Which of the crystals of space group R32 has the longitudinal speed of sound we want

Take 11 crystals of space group R32. We're looking for a longitudinal speed of sound of 8.09 km/s, to within 0.10 km/s. We compute one candidate at a time, with HSE06 in the unnamed plane-wave code.

We already know the mean nearest-neighbour distance of each candidate from earlier calculations. Here they are.

```
candidate,mean nearest-neighbour distance (Å)
Pd3Se2,2.529
Al2Ru3Mo3,2.479
Ta2VN3,2.156
Al2W3Mo3,2.542
TaNb2N3,2.213
VMo2N3,2.108
VW2N3,2.121
TaW2N3,2.190
Al5Mo,2.706
TaMo2N3,2.175
TaV2N3,2.087
```

Here is a useful trend. Among crystals of space group R32, when the mean nearest-neighbour distance is larger, the longitudinal speed of sound is mostly lower. Earlier results show this. We follow it.

1. We start with Al2W3Mo3. Its longitudinal speed of sound comes out at 6.10 km/s.
2. Below target. Next is TaNb2N3, whose mean nearest-neighbour distance is smaller, at 2.213 Å. We get 8.15 km/s.

Target met. TaNb2N3 gives 8.15 km/s, after two runs in total.